# Finding the pressure that gives AlAg (Cmmm) the wanted Fermi velocity

We're searching for the pressure that gives AlAg (Cmmm) a Fermi velocity of 10.806 ×10⁵ m/s, plus or minus 0.020 ×10⁵ m/s, by running r2SCAN+D3(BJ) in GPAW at several settings. Just so it's clear, the relaxation of the structures was done earlier, with r2SCAN. The set of possible runs is limited to 0, 2.5, 5 and 10 GPa.

So first we try 0 GPa. That gives 10.929 ×10⁵ m/s. So the opening run was at the edge of the range, and it gave too high a value. There is no room to go further out, which means every remaining candidate is on one side. We take 2.5 GPa next and get 10.800 ×10⁵ m/s. So the result falls within the tolerance, and the search is finished after two runs. An interpolation between the runs puts an exact 10.806 ×10⁵ m/s at roughly 2.38 GPa.